**Adjusting pressure to reach a target Fermi velocity in TiCo2Sn (Heusler)**

The aim is to find the pressure at which the Fermi velocity of TiCo2Sn (Heusler) reaches 3.504 ×10⁵ m/s, within 0.008 ×10⁵ m/s, using PBE calculations in GPAW 26.7.0. The available settings are 0, 1.5, 3 and 4.5 GPa, and runs at settings in between are not possible.

Starting at 0 GPa, the calculation gives 3.523 ×10⁵ m/s.

Starting from an end setting gave a result that is too high. The search therefore proceeds in the one direction left open, to 3 GPa, where the result is 3.438 ×10⁵ m/s.

Since 0 GPa and 3 GPa bracket the target, 1.5 GPa is tried next and gives 3.481 ×10⁵ m/s.

No available setting gives a result within the tolerance. The target 3.504 ×10⁵ m/s falls between the results for 0 GPa and 1.5 GPa, two neighbours, and 0 GPa comes closest at 3.523 ×10⁵ m/s. Interpolating in a straight line gives about 0.7 GPa.